### Finding the right pressure for a chosen band gap in BeS (wurtzite)

The goal is a band gap of 4.48 eV for BeS (wurtzite), give or take 0.04 eV. The question is what pressure gets there. We use G0W0@LDA calculations in ABINIT 10.8.3 to find out. These calculations start from structures that were already relaxed with PBE. Runs were possible at a fixed set of settings only. These were 0, 5, 10 and 20 GPa.

The first run is at 0 GPa. It gives 5.21 eV. With 10 GPa, the value is 4.84 eV. This setting comes next because the first run, at one end of the range, gave a value that was too high. Only one side was left to try. A linear estimate from the last two results points to about 19.7 GPa. We run the closest setting, 20 GPa, and get 4.49 eV. That is within the tolerance, and the search ends.